Using PBEsol in GPAW, I look for the strain along [1-100] under uniaxial stress at which the band gap of SiC (P6_3mc) equals 2.074 eV, within 0.008 eV. I can only run the calculations at 0, +0.8, +1.6 and +2.4 %, so the answer must be picked from these settings.

I begin with 0 %, which yields 2.110 eV. Too high on the first run, at a setting that cannot be pushed further: so the remaining candidates all lie on one side. The next run uses +1.6 % and gives 2.029 eV. A straight line through the last two runs reaches the target at about +0.71 %. The nearest setting available is +0.8 %, and it gives 2.070 eV. This is within the tolerance of the target, so I stop here after three runs.